Goal: a Debye temperature of 927.0 K for AlH3 (R-3c), within 5.0 K, by choosing the pressure. Method: PBEsol, run in VASP. Runs are available only at 0, 1.5, 3, 4.5 and 6 GPa.

The search starts at 0 GPa, which gives 898.0 K. The search starts at the edge of the range of settings. That first value is already too low. So every remaining candidate lies on one side. Next comes 3 GPa. The result is 952.8 K. Draw a straight line through the last two results. It meets the target near 1.6 GPa. We run the nearest setting, 1.5 GPa, and get 927.9 K. The result is close enough to 927.0 K. The search is complete after three runs.